For Sc2GeTe2Se2 (Imm2), we seek the pressure that yields a change in volume per atom of -3.625 % to within 0.200 %, by means of PBE calculations in Quantum ESPRESSO 7.5. No settings other than 1, 2, 3 and 4 GPa were included in the calculations.

The first calculation, at 3 GPa, gives -5.251 %.
The value so far is below the target. To establish the direction of change, a second run is made at 4 GPa, returning -6.689 %.
A linear estimate from the two latest runs gives approximately 1.9 GPa. Running at the nearest available setting, 2 GPa, yields -3.667 %.
The result agrees with -3.625 % to within the tolerance, so the search ends here, after three runs in total.